This search seeks the biaxial strain in the (001) plane for which the volume per atom of BaCaW2O8 (I-4) equals 13.949 Å³ within 0.010 Å³. All runs are LDA calculations in SIESTA. Only the settings -1.5, -1, -0.5 and 0 % are available for calculation.

A first calculation at 0 % gives 14.122 Å³. The last result was too high. The relevant physical fact is that stretching a crystal usually gives it more volume. Accordingly, -1 % was chosen next. This run gave 13.989 Å³. The last two runs, joined by a straight line, point to about -1.30 %. The closest available setting, -1.5 %, gives 13.924 Å³. The results for -1.5 % and -1 % lie on either side of the target of 13.949 Å³. These two settings are neighbours in the available set. Both results miss the tolerance. The nearer one belongs to -1.5 % and equals 13.924 Å³. The target would be reached at about -1.31 % on a straight line between them.